## Work function of TiS2 (CdI2 type) as a function of number of layers

The aim of this series of runs is to find the number of layers at which the work function of TiS2 (CdI2 type) reaches 5.723 eV, within 0.006 eV. Each run is a PBE+D3(BJ) calculation in GPAW 26.7.0. The settings available for runs are 1, 2, 3 and 4 layers, and each run uses exactly one of them.

The first run, at 3 layers, gives 5.837 eV.

Being too high, this first value calls for a second run to find the direction. At 2 layers the result is 5.822 eV.

Moving in the same direction as before, since the previous step fell short, the next run at 1 layer yields 5.722 eV.

As this lies within the tolerance of the target, the search ended at this point.